How to find the biaxial strain in the (001) plane that gives Ba2SnO4 (I4/mmm) a wanted band gap

Here we search for the biaxial strain in the (001) plane that gives Ba2SnO4 (I4/mmm) a band gap of 2.49 eV, with a tolerance of 0.02 eV, by running LDA calculations in Quantum ESPRESSO. The structures used here were relaxed beforehand with PBEsol, another method. Runs are available at -1.5, 0, +1.5 and +3 % and at no other settings.

A first calculation at 0 % yields 2.62 eV.

The value is above the target, but a single run does not show the direction. A second run at +3 % gives 2.39 eV.

A linear estimate from the last two runs points to about +1.7 %. The nearest setting available is +1.5 %, and there the result is 2.50 eV.

We are now close enough to the target of 2.49 eV, and the search is complete after three runs.

For reference, here are all the runs from this section, in the order they were carried out.

| strain (%) | band gap (eV) |
|---|---|
| 0 | 2.62 |
| 3 | 2.39 |
| 1.5 | 2.50 |